This report tracks a search for the biaxial strain in the (001) plane that brings the band gap of ZnBeTeS (Cm) to 2.047 eV within 0.020 eV, using SCAN in GPAW. The structures used here had been relaxed with r2SCAN. At present, runs can be done only at -1.6, -0.8, 0, +0.8 and +1.6 %.

At +0.8 %, the first run gives 2.134 eV.

The value is too high, but a single run cannot tell which way to move. At +1.6 % we get 2.153 eV.

The change went the wrong way. Going to the other side, at 0 %, gives 2.052 eV.

The result meets the target of 2.047 eV within tolerance, and the search is complete.